Among 15 crystals that contain oxygen, we seek one with an elastic constant C11 of 159.69 GPa, allowing a deviation of 10.00 GPa. Each candidate is calculated separately with PBE, using VASP. For each candidate, the formation energy is already available from earlier calculations and is collected in the table that follows.

```
candidate,formation energy (eV/atom)
NaLiTa2O6 (P4/mmm),-2.617
Mg2ZnCdO4 (P4mm),-1.861
LiPtClO6 (P312),-0.177
InFeO3 (cubic perovskite),-1.001
Zn2SnO4 (spinel),-1.408
Rb2TaNbO6 (Fm-3m),-2.515
K8SeO3 (Pm-3m),-0.982
LaScAl2O6 (P-3m1),-3.105
CaTi2SnO6 (P4/mmm),-2.656
Li3AgO3 (P4_2/mnm),-1.359
BaSr2Ti3O9 (P-3m1),-3.131
LuScAl2O6 (P-3m1),-3.296
LaAl2BiO6 (P4/mmm),-2.667
ZnBe3O4 (I-42m),-2.346
ZnCuO2 (P-4m2),-0.881
```

Among crystals that contain oxygen, earlier results indicate that a higher formation energy mostly goes with a lower elastic constant C11, so the search was steered by the formation energy of each candidate.

The search starts with CaTi2SnO6, whose elastic constant C11 comes out at 308.05 GPa. The result is too high. A crystal with a higher formation energy is chosen next, namely Li3AgO3, with -1.359 eV/atom, and the calculation gives 121.23 GPa. According to a linear estimate based on the last two results, a formation energy of about -1.626 eV/atom should meet the target. Of the remaining candidates, Zn2SnO4 lies closest at -1.408 eV/atom, and the calculation returns 181.97 GPa. The search ended after three runs without a match. Taken together, the results so far and the rule that guided the search point to a crystal with a formation energy between -1.408 eV/atom and -1.359 eV/atom, but none of the untried candidates falls in that range. The closest result was that of Zn2SnO4, at 181.97 GPa.